**Identifying a crystal with the target defect formation energy among titanium vacancies**

We search 10 titanium vacancies for a defect formation energy of 4.04 eV, within 0.50 eV, with one PBE calculation in VASP 6.6.1 per candidate. Values of maximum shift of a host atom for all candidates, taken from earlier calculations, are as follows.

```
candidate	crystal structure	defect	max. shift of a host atom (Å)
Ti6Si2B	P-62m	Ti vacancy (14-fold site), cell of 26 atoms	0.1
HfTiN2	Cmmm	Ti vacancy (site 2 of 2), cell of 23 atoms	0.1
TiTaSi4	F222	Ti vacancy, cell of 35 atoms	0.1
LiTi2SbS6	R3	Ti vacancy (site 1 of 2), cell of 29 atoms	0.4
HfTiB2	P2_1/m	Ti vacancy, cell of 31 atoms	0.1
Ti3VO8	Pm	Ti vacancy (site 1 of 3), cell of 23 atoms	0.9
Sr2TiO4	Fmmm	Ti vacancy, −2% biaxial strain in the (110) plane, cell of 34 atoms	0.2
NaTiO2	R-3m	Ti vacancy, cell of 27 atoms	0.2
BaSr2Ti2SnO9	P3m1	Ti vacancy (site 2 of 2), cell of 29 atoms	0.6
TiTaSi2	Cmmm	Ti vacancy, cell of 31 atoms	0.1
```

Since earlier results for titanium vacancies show that a larger maximum shift of a host atom mostly goes with a higher defect formation energy, the choice follows this trend.

1. The first candidate, the Ti vacancy in Sr2TiO4, gives 14.42 eV.
2. Being too high, the result calls for a smaller maximum shift of a host atom. The Ti vacancy in Ti6Si2B, with 0.1 Å, gives 3.72 eV.

The Ti vacancy in Ti6Si2B meets the target with 3.72 eV, after two runs.